**The shear strain between [110] and [001] at which ZnTe (zinc blende) reaches the wanted mean nearest-neighbour distance**

For ZnTe (zinc blende), we want a mean nearest-neighbour distance of 2.6226 Å (within 0.0007 Å) and ask which shear strain between [110] and [001] gives it. Calculations with PBEsol in Quantum ESPRESSO 7.5 were used to find out. The runs were limited to 0, +1.2, +2.4 and +3.6 %, so no other settings were available to us.

At 0 %, the result is 2.6274 Å. The value from the first run, at the extreme setting, was too high. With only one direction left to go, we moved on to +2.4 %. This run gave 2.6186 Å. A linear estimate based on the last two runs gives about +1.3 %. We ran +1.2 %, as close to that as possible, and obtained 2.6229 Å. That lies within the tolerance of the target, so no more runs are needed.

The table that follows gives each of these runs in the order they were performed.

```
strain (%),mean nearest-neighbour distance (Å)
0,2.6274
2.4,2.6186
1.2,2.6229
```